Working out the biaxial strain in the (111) plane needed for a given minimum direct gap in CdTe (zinc blende)

We wanted to find the biaxial strain in the (111) plane at which CdTe (zinc blende) had a minimum direct gap of 1.20 eV, give or take 0.01 eV. For that we ran HSE06 in PySCF. All the crystal structures had been relaxed beforehand with PBEsol, and those were the structures the calculations used. Only the settings 0, +0.75, +1.5 and +2.25 % are admissible for the calculations.

We opened with a run at 0 %. It returned 1.44 eV. That first run, at the outermost setting, gave a value that was too high. Nothing lay past it, so we went the other way to +0.75 %, and the result was 1.36 eV. From the last two runs, a linear estimate gave about +2.25 %. We could not run exactly there, so we took +2.25 % and got 1.20 eV. This result was close enough to the target of 1.20 eV, and the search ended after three runs.